The aim of this search is to find the thickness of a film with (110) faces at which the net spin moment per atom of Fe (bcc) reaches 2.47 μB, within 0.02 μB. Each run is a PBE calculation in FLEUR. Before these calculations, the structures had been relaxed with a different method, PBEsol. Only the settings 3.9, 5.9, 7.9 and 9.8 Å can be computed.

A first run is made at 3.9 Å. It gives 2.56 μB. Because the first run was made at an extreme setting and came out too high, every remaining choice lies on one side of it. The workflow therefore moves to 7.9 Å, and this run returns 2.29 μB. With the target between the values found at 3.9 Å and 7.9 Å, the search continues at 5.9 Å, in between. The result is 2.47 μB. The search is complete after three runs, because this value is within the tolerance.